### Search over pressure for a target lattice parameter a in CsPbI3 (cubic perovskite)

We look for the pressure that gives CsPbI3 (cubic perovskite) a lattice parameter a of 5.9182 Å, to within 0.0200 Å, using LDA in GPAW 26.7.0. The only settings we can calculate are 0, 2, 4 and 6 GPa.

We start at 0 GPa and get 6.1302 Å. We know that pressure usually shortens the lattice parameters. With the value too high, the next setting is 4 GPa, and it returns 5.8509 Å. Since the results at 0 GPa and 4 GPa bracket the target, we try 2 GPa, which lies in between, and get 5.9678 Å. The available settings offer no match. 2 GPa and 4 GPa are neighbours whose results enclose 5.9182 Å, and both miss it by more than the tolerance. The nearest is 2 GPa, which gives 5.9678 Å, and a straight line between the results crosses the target near 2.8 GPa.

All runs so far appear here in order:

| pressure (GPa) | a (Å) |
|---|---|
| 0 | 6.1302 |
| 4 | 5.8509 |
| 2 | 5.9678 |